**Finding the number of layers that gives GaSe (P-6m2) its wanted band gap**

This search targets a band gap of 1.076 eV, within 0.050 eV, for GaSe (P-6m2). The variable is the number of layers, and PBE+D3(BJ) calculations in VASP supply each value. We restrict the runs to 1, 2, 3 and 4 layers, and no intermediate settings are computed.

The first run, at 1 layer, gives 2.031 eV. With the first run at the edge of the range and its value too high, every remaining candidate lies on one side. The search turns to 2 layers and obtains 1.484 eV. The direction is right, but the step falls short. At 4 layers, further along, we obtain 1.106 eV. The value now falls within the tolerance, which ends the search after three runs.